For Ni4AgAuSn4 (Pm), the strain along [010] under uniaxial stress is sought at which the volume per atom equals 16.037 Å³, within 0.010 Å³. Calculations with LDA, carried out in the unnamed code, provide the answer. The available settings are restricted to -2.4, -1.2, 0, +1.2 and +2.4 %, and no intermediate values can be computed.

The initial run is made at 0 %. It gives 16.140 Å³. At this stage the result is too high. It is known that stretching a crystal usually gives it more volume, and the search therefore moves to -1.2 %, where the value is 16.082 Å³.

According to a straight line through the last two points, the target lies at about -2.1 %. Of the available settings, -2.4 % is nearest. It yields 16.040 Å³. This value lies within the tolerance, so no further runs are needed.